Identifying, among films that contain magnesium, a crystal of given surface energy

The task is to find which of 11 films that contain magnesium has a surface energy of 0.59 J/m², within 0.04 J/m². The surface energy is calculated for one candidate at a time with EAM in LAMMPS.

The candidates and their mean nearest-neighbour distance, known from earlier calculations, are as follows.

| candidate | crystal structure | film | mean nearest-neighbour distance (Å) |
|---|---|---|---|
| MgAg3(111) | Cu3Au type | 7.2 Å | 2.8764 |
| MgPd2Pt5(100) | I4/mmm | 9.7 Å | 2.6890 |
| MgPb3(11-20) | P-6m2 | 7.0 Å | 3.2629 |
| MgZr3(111) | Cu3Au type | 5.1 Å | 3.0319 |
| Mg5Pb(10-10) | P-62m | 19.3 Å | 3.1960 |
| MgAl2(010) | Cmmm | 6.3 Å | 2.8269 |
| MgAg2(110) | C2/m | 11.9 Å | 2.8502 |
| MgZr(11-20) | R-3m | 6.1 Å | 2.9847 |
| MgPb2(11-20) | P-6m2 | 6.9 Å | 3.2409 |
| MgPb(100) | Pmma | 8.0 Å | 3.2470 |
| Mg2Ag5(001) | C2/m | 13.2 Å | 2.8332 |

Earlier results for films that contain magnesium show that those with a larger mean nearest-neighbour distance mostly have a lower surface energy. This guides the choice of candidates.

The search begins with MgPd2Pt5(100), which gives 1.76 J/m². The result is too high. The next candidate therefore has a larger mean nearest-neighbour distance: Mg5Pb(10-10), at 3.1960 Å, which gives 0.45 J/m². This is below the target, so a crystal with a smaller mean nearest-neighbour distance is taken next: MgZr3(111), with a mean nearest-neighbour distance of 3.0319 Å. It gives 1.29 J/m². The search concludes with no crystal identified. By the guiding rule and the values obtained in three runs, the mean nearest-neighbour distance of the wanted crystal should lie between 3.0319 Å and 3.1960 Å. Among the candidates not yet tried, none has a mean nearest-neighbour distance in that range. Of the results, Mg5Pb(10-10) came closest, at 0.45 J/m².